We determine the strain along [1-100] under uniaxial stress at which the minimum direct gap of Al4C3 (R-3m) reaches 2.845 eV to within 0.010 eV, using HSE06 calculations performed with Quantum ESPRESSO 7.5. All calculations were performed on structures previously relaxed at the r2SCAN level. The available runs are restricted to settings of -4.5, -3, -1.5 and 0 %.

The first run, at 0 %, gives 2.906 eV.

A result that is too high at the outermost setting leaves only one direction open. The subsequent run therefore used −1.5 %, for which the value was 2.876 eV.

A linear estimate based on the last two runs places the target near −3.0 %. The closest available setting is −3 %, which yields 2.816 eV.

Although −3 % and −1.5 % are neighbouring settings whose results enclose the target of 2.845 eV, both remain outside the tolerance. The search therefore ends without a match. The closest result, 2.816 eV, belongs to −3 %, and interpolation suggests that the target would be reached at about −2.3 %.